Reaching a chosen density in AlInCu2O4 (C2/m) by adjusting the strain along [010] under uniaxial stress

At which strain along [010] under uniaxial stress does AlInCu2O4 (C2/m) attain a density of 5.825 g/cm³, within 0.006 g/cm³? PET-MAD-S 1.6 calculations in UPET address this. We considered exclusively the values -1.6, -0.8, 0, +0.8 and +1.6 %.

A first calculation at +0.8 % returns 5.855 g/cm³. Physical reasoning sets the next step: stretching a crystal usually lowers its density. As the value is too high, the search continues at +1.6 % and obtains 5.828 g/cm³. The result agrees with the target of 5.825 g/cm³ within the tolerance, and the search is complete.